**Screening crystals that contain bromine for a target band gap**

Goal: among 11 crystals that contain bromine, find one with a band gap of 0.73 eV within 0.10 eV. The band gap is computed with PBE+D3(BJ) in GPAW for one candidate after another. For each candidate, the formation energy is known from earlier calculations:

\begin{tabular}{lrr}
\hline
candidate & structure & formation energy (eV/atom) \\
\hline
ZrHfBr7Cl & P1 & -1.69 \\
NbBi2SbBr2 & P-6m2 & -0.12 \\
K2CaH2Br2 & P4/mmm & -1.26 \\
GaAgBr4 & C2/m & -0.80 \\
VSBrCl & Imm2 & -0.89 \\
InAgI2Br2 & P2/m & -0.76 \\
GaSbBr & P-3m1 & -0.19 \\
Ti2As3P2Br3 & Cm & -0.48 \\
ZrBr4 & P2/c & -1.65 \\
Re3Te2Se2Br & P-1 & -0.31 \\
ZnCd2Br6 & P-3m1 & -1.05 \\
\hline
\end{tabular}

Earlier results for crystals that contain bromine show that those with a higher formation energy mostly have a smaller band gap. This relation guides the choice among the candidates.

I began with GaAgBr4. Its band gap comes out as 1.00 eV. That is too high, so the next candidate should have a higher formation energy. I chose InAgI2Br2, whose formation energy is -0.76 eV/atom. It gives 0.79 eV. That matches the target of 0.73 eV, and the search ends after two runs.